Target: mean nearest-neighbour distance of SiGe3O8 (Immm) equal to 1.882 Å ± 0.004 Å, varying the biaxial strain in the (001) plane. Method: MACE-MPA-0, run in MACE. Calculations are available only at the following settings: -3, -1.5, 0, +1.5 and +3 %.

At +1.5 % the calculation yields 1.863 Å. The setting +3 % is chosen next, since the value so far is too low and stretching a crystal usually moves its atoms apart. The calculation at +3 % gives 1.881 Å. The tolerance is met, and no further runs are needed. The search took two runs.